We set out to find which of 14 crystals of space group I-42d has a maximum zone-centre phonon frequency without LO shift of 280.1 cm⁻¹, within 20.0 cm⁻¹, calculating the maximum zone-centre phonon frequency without LO shift with PET-OMat-S in UPET 0.3.1 for one candidate at a time. Earlier calculations have already given the bulk modulus for every candidate, and these values are collected in the following table.

| candidate | bulk modulus (GPa) |
|---|---|
| InBN2 | 210 |
| Al2CO | 149 |
| NaGaSe2 | 27 |
| LiGaSe2 | 35 |
| KNiO2 | 54 |
| ZnGeN2 | 158 |
| In2AsP | 53 |
| CuGeP2 | 82 |
| ZnSiAs2 | 67 |
| AgGaS2 | 60 |
| LiInTe2 | 23 |
| CuSiP2 | 89 |
| MgGeN2 | 144 |
| ScInN2 | 125 |

Among crystals of space group I-42d, a higher bulk modulus has generally gone together with a higher maximum zone-centre phonon frequency without LO shift in earlier results, so the search was steered accordingly. The search opened with CuGeP2, which gave 343.7 cm⁻¹. Since the value lay above the target, the next candidate was ZnSiAs2, which has a lower bulk modulus of 67 GPa, and its calculation returned 382.0 cm⁻¹. With ZnSiAs2, the result moved away from the target instead of toward it, a reminder that the bulk modulus does not decide everything. The search continued. With the value above the target, we moved to LiGaSe2, whose bulk modulus of 35 GPa is lower, and found 332.6 cm⁻¹. The result was too high. We therefore chose a candidate with a lower bulk modulus, LiInTe2 with 23 GPa, and obtained 293.0 cm⁻¹. With this result the sought crystal had been found, and no further candidates were examined.